On the pressure required for a chosen lattice parameter a in Sr2ZrRuO6 (P4/mmm)

Using UPET 0.3.1 at the PET-OMat-S level, we search for the pressure at which Sr2ZrRuO6 (P4/mmm) attains a lattice parameter a of 4.0646 Å, to within 0.0030 Å. The search is restricted to the discrete settings 0, 2, 4 and 8 GPa.

Starting at 0 GPa, we obtain 4.0820 Å. The result to date is too high. It is established that pressure usually shortens the lattice parameters, so the search continues with 2 GPa, for which a value of 4.0643 Å is obtained. The target is reproduced within the tolerance, and the search terminates at this point. The interpolated setting for exactly 4.0646 Å is approximately 1.97 GPa.